Find, among 11 crystals of three elements, one with a band gap of 1.6 eV within 0.2 eV. Each candidate is calculated in turn with HSE06@PBE in GPAW 26.7.0. Before these calculations, the crystal structures were relaxed with PBEsol. Known beforehand is the mean atomic mass of every candidate:

```
candidate,structure,mean atomic mass (u)
SiGe5N8,R-3m,35.95
Mg2SiO4,P-3m1,20.10
In3BiO6,R3,64.94
MoTeO6,P4mm,39.94
GaAlSb2,Pm,85.06
TaNO,P2_1/c,70.32
TlSnF3,cubic perovskite,76.02
Li2CO3,C2/m,12.31
AlInSe3,R3c,75.74
ZnCdSe2,Cm,83.93
ZnCd2Te3,P3m1,112.17
```

Guide: in earlier results for crystals of three elements, the band gap is mostly smaller where the mean atomic mass is higher.

Candidate 1 is MoTeO6, which gives 1.9 eV. The result is above the target, so we move to a higher mean atomic mass and take In3BiO6, at 64.94 u. Result: 2.8 eV. Against the rule of thumb, In3BiO6 lands further from the target. Clearly mean atomic mass alone does not decide, and we continue. Since the value is too high, ZnCdSe2 follows, its mean atomic mass being higher at 83.93 u. It yields 1.8 eV. The search ends here: this crystal is the one sought, after three runs.